### Crystals of three elements: screening by density

Among 11 crystals of three elements, one is sought whose density equals 4.319 g/cm³ to within 0.100 g/cm³. Candidates are calculated in turn with optB88-vdW, using SIESTA. The candidates, together with their known mean atomic mass, are as follows:

```
candidate          mean atomic mass (u)
AlGa2As3 (P6_3mc)                  65.2
MgZnO2 (P-6m2)                     30.4
LiScO2 (P6_3/mmc)                  21.0
HfMoO5 (I4mm)                      50.6
LaAlSi (P-6m2)                     64.7
YAgF4 (R-3m)                       45.5
In4SbAs3 (P-43m)                  100.7
InAg9Sb2 (P-6m2)                  110.8
Al4PN3 (Cm)                        22.6
RbNaS3 (Cmc2_1)                    40.9
Sr2BrN (R-3m)                      67.3
```

For crystals of three elements, previous results indicate that the density is mostly higher where the mean atomic mass is higher. The choice of the next candidate is based on this trend.

1. The first candidate is RbNaS3, for which the density comes out as 2.477 g/cm³.
2. As the result falls short of the target, the next candidate should have a higher mean atomic mass. Sr2BrN, with 67.3 u, gives 4.554 g/cm³.
3. A straight line through the preceding two results points to a mean atomic mass of about 64.3 u. The candidate nearest this value is LaAlSi (64.7 u), for which 4.602 g/cm³ is obtained.
4. For LaAlSi, the value departs from the target rather than approaching it, which shows that the mean atomic mass is not all that matters. The search goes on. Since the value is too high, HfMoO5 is calculated next, its mean atomic mass (50.6 u) being lower. The result is 4.327 g/cm³.

This value agrees with the target of 4.319 g/cm³ within the tolerance, so this crystal is the one sought.